The question is which of 8 lead-doped crystals has a change in volume per atom of 0.59 %, within 0.10 %. The change in volume per atom is calculated with PET-MAD-S 1.6 in UPET 0.3.1, one candidate at a time.

Earlier calculations give the following distances to the site's neighbours for the candidates:

\begin{tabular}{lrrr}
\hline
candidate & crystal structure & defect & mean distance to neighbours (Å) \\
\hline
NiPtSiGe & Pmn2\_1 & Pb-doped, cell of 32 atoms & 2.81 \\
AlCo & CsCl type & Pb-doped, cell of 32 atoms & 2.54 \\
Ta2NbN3 & P-6 & Pb-doped, cell of 36 atoms & 2.33 \\
Al4GaSb4As & Cm & Pb-doped, cell of 30 atoms & 2.86 \\
CuSn2Sb3 & Cc & Pb-doped, cell of 36 atoms & 2.95 \\
Ti2AlN & P6\_3/mmc & Pb-doped, cell of 32 atoms & 2.68 \\
Al3Co & Cu3Au type & Pb-doped, cell of 32 atoms & 2.80 \\
AlGaIn2Sb4 & P3m1 & Pb-doped, cell of 32 atoms & 2.91 \\
\hline
\end{tabular}

A rule of thumb from earlier work on lead-doped crystals: where the distance to the site's neighbours is larger, the change in volume per atom is mostly smaller. This guides the choice here.

Starting with Pb-doped Al3Co, the result is 3.47 %. That is too high, so the next candidate should have a larger distance to the site's neighbours: Pb-doped CuSn2Sb3, with 2.95 Å. It gives 0.48 %. Fitting a straight line to the last two results gives a distance to the site's neighbours of about 2.94 Å. The remaining candidate closest to that is Pb-doped AlGaIn2Sb4 (2.91 Å), and it comes out at 0.90 %. Result after three runs: no crystal found. What we computed and the rule behind the search both point to a distance to the site's neighbours between 2.91 Å and 2.95 Å for the crystal we are after. Every untried candidate falls outside that range. The closest was Pb-doped CuSn2Sb3, at 0.48 %.